This section traces a search for the pressure at which the volume per atom of Na9Ga4 (Cmcm) equals 22.7 Å³, within 0.2 Å³, based on r2SCAN calculations performed in the unnamed plane-wave code. It should be kept in mind that the calculations were restricted to 0, 1, 2 and 3 GPa.

The search opens with a run at 0 GPa, which gives 25.8 Å³. The current value is too high, and the physics offers a clear guide here: pressure lowers the volume per atom. Following this, the search turns to 2 GPa, where the value is 23.5 Å³. From a linear estimate based on the last two runs, the target should lie near 2.7 GPa. A run at the nearest available setting, 3 GPa, gives 22.6 Å³. The value falls within the tolerance, and the search stops here, having used three runs.